### Setting the biaxial strain in the (001) plane for a given minimum direct gap of TiSnPb2O6 (Fm-3m)

The minimum direct gap of TiSnPb2O6 (Fm-3m) is to be brought to 5.29 eV, within 0.01 eV, by choice of the biaxial strain in the (001) plane. Runs at several settings are calculated with r2SCAN0 in the unnamed plane-wave code. Prior to these calculations, the structures were relaxed with PBEsol. Runs can be performed at the following settings only: -2.25, -1.5, -0.75 and 0 %.

At 0 %, a value of 5.32 eV is found in the first run.

Too high a value was returned by the first run, made at an extreme setting. This left settings on a single side, of which −0.75 % was taken next. It gave 5.28 eV. This result is accepted, as it falls within the tolerance of the target. The search required two runs.